This memo describes a search for the biaxial strain in the (0001) plane at which WS2 (R3m) has a mean nearest-neighbour distance of 2.3908 Å, with a tolerance of 0.0010 Å. The calculations use PBE+D3(BJ) in GPAW. Only the following settings can be evaluated: -4.5, -3, -1.5 and 0 %.

A first calculation at 0 % yields 2.4076 Å. The value so far is too high. Since stretching a crystal usually moves its atoms apart, the next run uses -1.5 %, which gives 2.3985 Å.

From a straight line through the previous two points, the target should be reached at roughly -2.8 %. The next run, at -3 %, gives 2.3902 Å. The result is close enough to the target, and the search stops after three runs.